**Selecting from crystals that contain arsenic by effective electron mass**

Among 12 crystals that contain arsenic, I searched for one whose effective electron mass is 0.186 mₑ to within 0.010 mₑ. Each candidate was calculated separately with MS2 in GPAW 26.7.0. The crystal structures were relaxed beforehand with PBEsol.

I start from the minimum direct gap of the candidates, which earlier calculations have already determined. The values are listed below.

```
candidate      structure  minimum direct gap (eV)
Al3As2P             P3m1                      2.8
Al2AsP               R3m                      2.6
Ga3AlAs4            Pmm2                      1.3
AlGa2As3              Cm                      1.2
Al3SbAsP            P3m1                      1.3
AlBBiAs              R3m                      0.6
GaAlAs2             P3m1                      1.2
Al5InAs6            P3m1                      1.6
Al2GaInSbAsP2         Pm                      0.7
Al8As5P3              Pm                      1.7
AlInAsP             Pmm2                      1.5
Al3AsP2             P3m1                      2.9
```

Earlier results for crystals that contain arsenic link the two properties: a larger minimum direct gap mostly means a larger effective electron mass. I pick the candidate accordingly.

My first calculation was for Al5InAs6. It gave 0.329 mₑ.

To bring the value down, I picked Al2GaInSbAsP2, with a smaller minimum direct gap (0.7 eV), and got 0.180 mₑ.

This crystal is the one I was looking for.